Goal: find the biaxial strain in the (001) plane at which the mean nearest-neighbour distance of ZrHfO4 (P2_1) reaches 2.041 Å, within 0.002 Å. Calculated with CHGNet 0.3.0+D3(BJ) in the chgnet package. Settings are limited to -3.6, -2.4, -1.2 and 0 %. Other values cannot be run.

Initial setting -1.2 %. Got 2.069 Å. The result is too high. From physics, stretching a crystal usually moves its atoms apart. So the search goes to -3.6 %. It gives 2.040 Å. That is within the tolerance. We stop here. Interpolating between runs, exactly 2.041 Å would come at about -3.52 %.